**On the biaxial strain in the (110) plane required for a target strain normal to the plane in LaSbTe (P4/nmm)**

Calculations with PBE in VASP serve to establish the biaxial strain in the (110) plane at which LaSbTe (P4/nmm) attains a strain normal to the plane of -0.30 %, within 0.06 %. The available runs are restricted to the settings -1.6, -0.8, +0.8 and +1.6 %.

At +1.6 %, the first run yields -0.57 %. As the current value is too low and a crystal that is stretched in a plane usually gets thinner across it, the search moves to +0.8 %. The result there is -0.28 %.

This meets the target within the tolerance, and the search is concluded. Interpolation between the runs places exactly -0.30 % at about +0.855 %.